The aim is to find which of 12 crystals of space group R3 has a band gap of 1.3 eV within 0.1 eV. Calculations with PBEsol in VASP treat the candidates one after the other. The following table gives the known mean atomic mass of each candidate.

```
candidate   mean atomic mass (u)
La5LuO9                     67.6
MnRu3Ge4                    81.1
Y2GaN3                      48.3
AlGa3Se6                    71.0
InAu4Ge                    162.6
CdPO3                       38.3
Zn3TeS2                     64.6
IrRu3Ge4                    98.2
KLi3Nb4O12                  31.2
InCuSi2O6                   33.1
Ga2InP3                     57.9
Ta3MoO6                     73.5
```

The choice of candidates follows a trend seen in earlier results for crystals of space group R3. In these, a higher mean atomic mass usually comes with a smaller band gap.

Our first calculation, for Ta3MoO6, gives 0.0 eV. This is too low, so we turn to a crystal with a lower mean atomic mass: CdPO3, with a mean atomic mass of 38.3 u, gives 1.3 eV. With this result inside the tolerance, the search identifies this crystal and concludes after two runs.